## A crystal of the required density among crystals of space group P6_3/mmc

We searched among 15 crystals of space group P6_3/mmc for one with a density of 2.52 g/cm³, within 0.30 g/cm³, calculating the density of one candidate at a time with PW91 in SIESTA 5.4.2. The table below listed the candidates with their mean atomic mass, which was known before the search began.

| candidate | mean atomic mass (u) |
|---|---|
| K3Sb | 59.8 |
| AlCuO2 | 30.6 |
| Co | 58.9 |
| Nb2SnC | 79.1 |
| Li9Si4 | 13.4 |
| AlInO3 | 38.0 |
| KLiTe2 | 75.3 |
| CsBa2 | 135.9 |
| CsK2 | 70.4 |
| GeO2 | 34.9 |
| SiO2 | 20.0 |
| Na3P | 25.0 |
| K3P | 37.1 |
| InAu2 | 169.6 |
| Zr2TlC | 99.7 |

The choice was guided by earlier results for crystals of space group P6_3/mmc: among them, a higher mean atomic mass mostly came with a higher density. Starting with CsBa2, we found a density of 3.42 g/cm³. Being too high, the result led to the choice of Zr2TlC, a crystal with a lower mean atomic mass of 99.7 u, which yielded 8.81 g/cm³. The calculation for Zr2TlC moved the result away from the target. The rule of thumb had not held here, so mean atomic mass could not be the whole story, and we went on. Since the last result was too high, a candidate with a lower mean atomic mass was taken. For Na3P (25.0 u), 1.74 g/cm³ was obtained. From the last two results, a linear estimate gave a mean atomic mass of about 33.2 u. Of those not yet calculated, GeO2 was nearest at 34.9 u. It gave 2.64 g/cm³. With the value inside the tolerance around the target of 2.52 g/cm³, this crystal was the answer, found after four runs.